# Finding the biaxial strain in its plane that gives Al5InTe3Se3 (single layer) a chosen effective electron mass

For Al5InTe3Se3 (single layer), we look for the biaxial strain in its plane that gives an effective electron mass of 0.229 mₑ, to within 0.007 mₑ. Each run is an r2SCAN calculation in VASP. The choice is restricted to 0, +1, +2 and +4 %, since these are the only settings at which a run can be made.

The search opens with a run at 0 %, which gives 0.360 mₑ. Starting at an end of the range gave a value that was too high. That leaves a single direction to search in, and the next choice is +1 %. It yields 0.313 mₑ. Drawing a straight line through the last two results, we expect the target at roughly +2.8 %. We run at +2 %, the closest available setting, and obtain 0.276 mₑ. A linear estimate from the last two runs puts the target near +3.3 %. The nearest setting we can use is +4 %, and it gives 0.227 mₑ. This is within the tolerance, and the search ends here after four runs.